Finding the share of Sn replaced by Si that gives Sn (diamond) the wanted Young's modulus

At which share of Sn replaced by Si does the Young's modulus of Sn (diamond) reach 70.77 GPa, within 3.00 GPa? To answer this, we ran PET-OMAD-S calculations in UPET. Keep in mind that results exist only at 0, 37.5, 50, 87.5 and 100 %.

At 100 %, the first result is 127.63 GPa. An extreme setting was tried first. The value there is too high. Only one direction is left open. Setting 87.5 % is run next. It yields 105.68 GPa.

A straight line through the last two runs reaches the target at about 68 %. The nearest available setting is 50 %, which gives 76.62 GPa. A linear estimate from the last two runs points to about 42 %. We use 37.5 %, the closest setting available, and get 62.16 GPa. This search has no setting that works. The target of 70.77 GPa sits between the results for 37.5 % and 50 %, which are next to each other among the available settings, and neither is close enough. Of the two, 50 % comes nearest with 76.62 GPa. A linear interpolation gives about 45 % for the target.